This page records a search for the biaxial strain in the (001) plane that brings the density of Ba2TiSnO6 (Fm-3m) to 6.60 g/cm³ (tolerance 0.01 g/cm³), using rigid-ion Morse in LAMMPS 22 Jul 2025. Runs are possible at -0.8, 0, +0.8 and +1.6 % and at no other settings.

First run: 0 %, result 6.66 g/cm³. The result so far is too high. Since stretching a crystal usually lowers its density, I moved to +0.8 %, which gives 6.60 g/cm³. The target of 6.60 g/cm³ is met within the tolerance, and the search stops.